Finding a crystal with the right minimum direct gap among crystals that contain germanium

Let's find a crystal among 13 crystals that contain germanium whose minimum direct gap is 2.108 eV, within 0.100 eV. We run GPAW 26.7.0 with PBEsol on one candidate at a time. One thing to keep in mind is that the structures were relaxed with r2SCAN before these calculations were done.

To guide the choice we have the mean atomic mass for all candidates, as listed here.

\begin{tabular}{lrr}
\hline
candidate & structure & mean atomic mass (u) \\
\hline
Ge2TeSe & Cm & 88.0 \\
Si7Ge & P-4m2 & 33.7 \\
SiGeO4 & P2\_1/c & 27.5 \\
SiGeO4 & Pnc2 & 27.5 \\
SiGeSn2O8 & Imm2 & 38.8 \\
Si2GeSnO8 & Pm & 31.3 \\
GePb2O6 & C222 & 64.8 \\
TiGeO4 & Pnc2 & 30.7 \\
Be2GeSnAs4 & I-4 & 63.6 \\
ZrGe2SnO6 & Fm-3m & 45.1 \\
Si5Ge7 & R3 & 54.1 \\
Si5GeN8 & Pm & 23.2 \\
TiGe3O8 & C2/m & 32.8 \\
\hline
\end{tabular}

Earlier results for crystals that contain germanium show that those with a higher mean atomic mass mostly have a smaller minimum direct gap, and we use this to guide the choice. Our first choice is SiGeSn2O8, and we get 1.741 eV. As the result falls short of the target, TiGe3O8, with a lower mean atomic mass of 32.8 u, is calculated next and gives 1.886 eV. A straight line through the last two results puts the target at a mean atomic mass of about 23.6 u. Of the crystals left, Si5GeN8 comes closest with 23.2 u, and it gives 4.204 eV. Linearly, the last two results point to a mean atomic mass near 31.9 u. The closest candidate still open is Si2GeSnO8 at 31.3 u, which gives 2.146 eV. This is the crystal we were looking for, so the search ends here.